### Searching films that contain germanium for a target electron affinity

We search 13 films that contain germanium for one with an electron affinity of 4.562 eV, within 0.040 eV. Each candidate is calculated in turn with LDA in GPAW.

The table below lists the mean nearest-neighbour distance of each candidate, taken from earlier calculations.

| candidate | crystal structure | film | mean nearest-neighbour distance (Å) |
|---|---|---|---|
| GeSnS2(010) | Cm | 7.7 Å | 2.475 |
| Sc2GeTe2Se2(100) | Imm2 | 8.3 Å | 2.634 |
| ZnGeAs2(110) | I-42d | 4.0 Å | 2.346 |
| Si2GeC(11-20) | P3m1 | 6.8 Å | 2.030 |
| BeGeAs2(11-20) | R3m | 3.8 Å | 2.226 |
| Ge3S2O4(101) | – | 7 Å, S at the surface | 1.942 |
| TiPtGe(110) | half-Heusler | 8.3 Å | 2.481 |
| SiGe2C(11-20) | R3m | 3.5 Å | 1.978 |
| HfGeO4(100) | Cmmm | 6.5 Å | 1.874 |
| Ge5Te4S(010) | Cm | 4.1 Å | 2.630 |
| Zn2Ge2As3P(110) | – | 8 Å, P at the surface | 2.343 |
| Sc2GeTe3Se(010) | Imm2 | 8.6 Å | 2.670 |
| GeSn2C(11-20) | R3m | 7.7 Å | 2.252 |

The choice is guided by a trend seen in earlier results for films that contain germanium: a larger mean nearest-neighbour distance mostly means a smaller electron affinity. For HfGeO4(100), the first candidate, the electron affinity is 6.560 eV. This is too high, so we go to a crystal with a larger mean nearest-neighbour distance: Sc2GeTe3Se(010), whose mean nearest-neighbour distance is 2.670 Å. It gives 4.425 eV. From the last two results, a linear estimate suggests a mean nearest-neighbour distance of about 2.619 Å. We take Ge5Te4S(010), the nearest remaining crystal at 2.630 Å, and get 4.249 eV. The result for Ge5Te4S(010) moved away from the target, against the rule of thumb. So the mean nearest-neighbour distance is not all that counts. We continue the search. We need a higher value, so we choose TiPtGe(110) with its smaller mean nearest-neighbour distance of 2.481 Å. It gives 4.443 eV. A linear estimate from the last two results places the target near a mean nearest-neighbour distance of 2.390 Å. The closest remaining candidate is ZnGeAs2(110), with 2.346 Å. It gives 4.576 eV. This crystal is the one we were looking for.